The aim is to find, among 10 crystals that contain aluminium, one with a minimum direct gap of 1.06 eV, within 0.10 eV. Candidates are calculated one at a time with rSCAN in VASP. Relaxation of the structures had been done with r2SCAN in advance.

Known values of mean atomic mass for all candidates are as follows.

```
candidate,structure,mean atomic mass (u)
Al6Sb5As,Cm,70
AlInAsP,R3m,62
AlIn5N6,R3,57
Al2SiO5,Cmcm,20
SrZrAl2O6,P4/mmm,33
SrHfAl2O6,R32,42
Ga3AlN4,P3m1,37
BaZrAl2O6,P4/mmm,38
Al2Ga3Sb4As,Imm2,83
YScAlN3,Imm2,34
```

Among crystals that contain aluminium, a higher mean atomic mass has mostly gone with a smaller minimum direct gap in earlier results. The search uses this as a guide.

Starting with BaZrAl2O6, the minimum direct gap comes out as 2.52 eV. AlInAsP follows, as its mean atomic mass of 62 u is higher and the last result was too high. The result is 1.21 eV. Drawing a straight line through the last two results points to a mean atomic mass of about 65 u. Al6Sb5As, with 70 u, is nearest among those left and gives 1.20 eV. Since the result is too high, Al2Ga3Sb4As is chosen for its higher mean atomic mass (83 u). It gives 0.63 eV. Across four runs, the search did not find the wanted crystal. Going by the results and the guiding rule, its mean atomic mass ought to be between 70 u and 83 u. None of the untried candidates is in that range. The closest result came from Al6Sb5As, at 1.20 eV.